Using PBEsol in VASP 6.6.1, we compute the ionisation energy of 10 films that contain phosphorus one by one until a candidate reaches 4.83 eV within 0.03 eV.

Earlier calculations provide the band gap of each candidate, listed in the following table.

| candidate | crystal structure | film | band gap (eV) |
|---|---|---|---|
| AlGa2InP4(010) | Cm | 9.8 Å | 1.51 |
| AlGaSbP(11-20) | R3m | 6.1 Å | 0.00 |
| GaIn3As2P2(010) | Cm | 4.2 Å | 1.62 |
| ZnSnP2(110) | I-42d | 8.0 Å | 0.63 |
| LiZn2CuP2(110) | – | 8 Å, Cu at the surface | 0.60 |
| Al4InSb4P(100) | I-4 | 14.4 Å | 0.53 |
| AlP(110) | – | 10 Å, P at the surface | 0.92 |
| Al5AsP4(100) | I-4 | 13.1 Å | 0.36 |
| AlGa2P3(100) | Imm2 | 7.7 Å | 1.18 |
| AlGa3AsP3(11-20) | R3m | 7.8 Å | 1.09 |

In earlier results for films that contain phosphorus, crystals with a larger band gap mostly show a higher ionisation energy. The search relies on this trend.

Our first calculation, for LiZn2CuP2(110), gives 4.56 eV.

To bring the value up, we move to AlGa3AsP3(11-20), which has a larger band gap (1.09 eV). Its result is 5.35 eV.

A linear estimate from the last two results places the target near a band gap of 0.77 eV. The nearest remaining candidate, ZnSnP2(110) with 0.63 eV, yields 5.16 eV.

The results to date and the search rule narrow the band gap of the wanted crystal to the range from 0.60 eV to 0.63 eV. No candidate that we have not yet tried falls within it, so the search stops after three runs. The closest value comes from LiZn2CuP2(110), at 4.56 eV.